The task is to find the strain along [001] under uniaxial stress at which the uniaxial stress of Cd5SeS4 (Imm2) reaches 0.31 GPa, within 0.06 GPa. This is determined by calculations with PBEsol in VASP. Settings other than -2.4, -1.2, +1.2 and +2.4 % cannot be run.

A first calculation at +2.4 % yields 0.70 GPa.
Given that the present value is too high and that more stretching needs more tensile stress, the appropriate next setting is -1.2 %. It gives -0.31 GPa.
A straight line through the last two points meets the target at about +1.0 %, so the next run is at +1.2 %, the nearest available setting. It gives 0.33 GPa.
This is within the tolerance, and the search ends.